Here the target is a volume per atom of 10.15 Å³ for Ti2NbN3 (Immm), within 0.01 Å³, and the quantity we vary is the biaxial strain in the (001) plane. Calculations are done with SevenNet-l3i5 in SevenNet. Keep in mind that calculations are available only at 0, +0.75, +1.5 and +2.25 %, so the answer has to be one of these settings.

At +2.25 %, the first calculation yields 10.31 Å³. So far the result is too high. Recall that stretching a crystal usually gives it more volume. Following that, we try +1.5 % next and obtain 10.23 Å³. A linear estimate from the last two points puts the target near +0.75 %. We take the closest setting, +0.75 %, and obtain 10.15 Å³. This is within the tolerance, so the search stops here.